## Search among films with (100) faces for a crystal with the wanted ionisation energy

Which of these 9 films with (100) faces comes to an ionisation energy of 4.874 eV within 0.100 eV? Candidates are taken one at a time, with optB88-vdW calculations in SIESTA 5.4.2. The crystal structures had been relaxed beforehand with PBEsol.

The table below gives the band gap of every candidate, taken from earlier calculations.

| candidate | crystal structure | film | band gap (eV) |
|---|---|---|---|
| ZrO2(100) | Pca2_1 | 7.9 Å | 3.5 |
| Si2Ge2SnC(100) | Imm2 | 3.6 Å | 0.9 |
| Mg2SiSnN4(100) | I-4 | 4.7 Å | 0.9 |
| Sc2GeTe2Se2(100) | Imm2 | 5.6 Å | 0.6 |
| LiBiTeSe(100) | Pmn2_1 | 8.9 Å | 0.6 |
| AlIn2As3(100) | I-4m2 | 8.4 Å | 1.1 |
| Hf2N2O(100) | C2/m | 4.4 Å | 1.5 |
| HfGeO4(100) | Cmmm | 6.5 Å | 1.6 |
| SrZrO3(100) | Pnma | 11.6 Å | 3.6 |

The choice is steered by earlier results for films with (100) faces, in which band gap and ionisation energy mostly rise together, a larger band gap going with a higher ionisation energy.

First up is ZrO2(100), which gives 7.317 eV. That is too high, so a crystal with a smaller band gap is next: AlIn2As3(100), whose band gap is 1.1 eV. It gives 5.085 eV. Since that is too high, Si2Ge2SnC(100) is run next for its smaller band gap (0.9 eV). It gives 4.862 eV. This is the crystal we were looking for, so the search stops here.